The band gap of 14 crystals of space group Pm is calculated one candidate at a time, with LDA in ABINIT 10.8.3, until one comes within 0.100 eV of 1.984 eV. These calculations used structures relaxed in advance with PBEsol. The candidates and their known mean atomic mass are listed below.

```
candidate,mean atomic mass (u)
Ba3SrBr2N2,85.9
BaCaTi2O6,36.9
TaW3Mo2B2P2,100.8
GaAl3N4,25.8
Al2GaBiO6,42.9
Al2GaInO6,33.5
ScAl2InN4,33.7
HfTi2Pb3O9,69.3
AlGaInB5N8,23.6
Ta2W3MoB2P2,109.3
BaSr3Br2N2,73.5
CaHfTiPbO6,57.0
Ga3InAs2P2,67.0
ScAlB2N4,18.7
```

Earlier results for crystals of space group Pm show that a higher mean atomic mass mostly goes with a smaller band gap. This tendency guided the choice of candidates.

The search begins with GaAl3N4, which gives 3.584 eV. Since the result is too high, HfTi2Pb3O9 is chosen next for its higher mean atomic mass of 69.3 u. Its calculated value is 2.001 eV. As the result lies within the tolerance, the search ended with this crystal.